Here there are 16 films that contain niobium, and the goal is the one whose surface energy comes to 2.810 J/m², within 0.080 J/m². Each candidate is calculated separately with SevenNet-l3i5, using SevenNet.

Here is the mean nearest-neighbour distance for each candidate, taken from earlier calculations:

<table>
<tr><th>candidate</th><th>crystal structure</th><th>film</th><th>mean nearest-neighbour distance (Å)</th></tr>
<tr><td>YNbO4(001)</td><td>P2/c</td><td>8.0 Å</td><td>1.9644</td></tr>
<tr><td>NbV(010)</td><td>Cmmm</td><td>13.9 Å</td><td>2.6361</td></tr>
<tr><td>TaNbW2Mo2(010)</td><td>Amm2</td><td>9.0 Å</td><td>2.7276</td></tr>
<tr><td>Nb3VN4(11-20)</td><td>P-6m2</td><td>5.8 Å</td><td>2.0455</td></tr>
<tr><td>TiNbAl2Ru4(11-20)</td><td>R-3m</td><td>8.6 Å</td><td>2.5686</td></tr>
<tr><td>NaNbO3(10-11)</td><td>R-3</td><td>17.9 Å</td><td>1.9973</td></tr>
<tr><td>HfNbC2(11-20)</td><td>P-6m2</td><td>6.4 Å</td><td>2.1564</td></tr>
<tr><td>LiNbO2(11-20)</td><td>P6_3/mmc</td><td>7.2 Å</td><td>2.0402</td></tr>
<tr><td>NbN(11-20)</td><td>WC type</td><td>13.2 Å</td><td>2.1851</td></tr>
<tr><td>TiNbRu2(110)</td><td>Heusler</td><td>8.9 Å</td><td>2.6183</td></tr>
<tr><td>MgNb2O6(100)</td><td>P-42_1m</td><td>4.8 Å</td><td>1.8778</td></tr>
<tr><td>NbSiC2(11-20)</td><td>P3m1</td><td>4.8 Å</td><td>1.8970</td></tr>
<tr><td>HfNbCN(11-20)</td><td>P3m1</td><td>9.3 Å</td><td>2.1625</td></tr>
<tr><td>TaNbO5(010)</td><td>P2_1/m</td><td>7.7 Å</td><td>1.8759</td></tr>
<tr><td>Nb3CN2(11-20)</td><td>P-6m2</td><td>4.5 Å</td><td>2.0819</td></tr>
<tr><td>NbWMo(11-20)</td><td>P3m1</td><td>11.2 Å</td><td>2.7090</td></tr>
</table>

Earlier results for films that contain niobium show that a larger mean nearest-neighbour distance mostly goes with a higher surface energy, and we use that to pick the next candidate. We start with Nb3CN2(11-20), and its surface energy comes out as 2.721 J/m². Since that is too low, HfNbC2(11-20), with a larger mean nearest-neighbour distance of 2.1564 Å, is next. Result: 2.541 J/m². That went the wrong way: HfNbC2(11-20) takes us further from the target, which shows the mean nearest-neighbour distance alone doesn't decide it. We keep going. We're below the target, so we pick NbN(11-20), whose mean nearest-neighbour distance of 2.1851 Å is larger. That gives 2.772 J/m². That settles it: this crystal is the one we were looking for.